To find the share of Sb replaced by Sn at which SrInCdSb2 (P3m1) has a lattice parameter a of 4.93 Å within 0.01 Å, runs at several settings are calculated with MACE-MPA-0 in MACE. Calculations are available only at 0, 8.33, 16.67 and 25 %.

A first run at 8.33 % yields 4.97 Å. That is too high. To find out which way the value moves, a second run is made at 16.67 %, and it gives 4.93 Å. The target is reached within the tolerance, and the search finishes here.